# The biaxial strain in the (001) plane at which CuAg2C3S3N3 (Cm) reaches the wanted density

To find the biaxial strain in the (001) plane that gives CuAg2C3S3N3 (Cm) a density of 3.086 g/cm³ (within 0.010 g/cm³), I ran UPET with PET-OMAD-S at several settings. Keep in mind that the settings are limited to 0, +1.2, +2.4 and +3.6 %.

I began with a run at 0 %. It came out at 3.177 g/cm³. The value is too high. From physics, stretching a crystal usually lowers its density. So the next run uses +1.2 %. The result is 3.116 g/cm³.

The step helped but fell short. So I went further, to +2.4 %. That gave 3.059 g/cm³. +1.2 % and +2.4 % are neighbours among the settings. The target of 3.086 g/cm³ lies between their results, but neither is within the tolerance. The closest is +2.4 %, with 3.059 g/cm³. A straight line between the two reaches the target at about +1.8 %.